The aim is to find the biaxial strain in the (110) plane at which the mean nearest-neighbour distance of La2Ti2O7 (Fd-3m) comes to 2.0601 Å, within 0.0005 Å, using PBEsol calculations in GPAW. The accessible settings are limited to 0, +1, +2 and +3 %, and no intermediate values can be run.

A first run at 0 % yields 2.0572 Å. At this stage the value is too low. Given that stretching a crystal usually moves its atoms apart, +1 % is the setting to try next, and it gives 2.0604 Å. This meets the target of 2.0601 Å within the tolerance, and no further runs are needed after two runs. Between the runs, interpolation puts the point of exactly 2.0601 Å at about +0.91 %.